The aim is to find the biaxial strain in the (100) plane at which SiO2 (P2_12_12_1) has a strain normal to the plane of -0.47 %, to within 0.05 %. Each trial setting is calculated with PET-OMAD-S using UPET 0.3.1. Runs are available at -1.5, -0.75, +0.75 and +1.5 % and at no other settings.

A first calculation at +0.75 % returns 0.39 %. Since the result is above the target and one run gives no direction, we add a run at -1.5 %, which yields -0.62 %.

The target lies between the results at -1.5 % and +0.75 %, so the next run is at -0.75 %, between them. It gives -0.37 %. The target of -0.47 % is bracketed by the results of the adjacent settings -1.5 % and -0.75 %, and neither result lies within the tolerance. This ends the search without a match. The best available is -0.75 %, with -0.37 %, while a straight line between the two results gives about -1.05 % as the setting that would reach the target.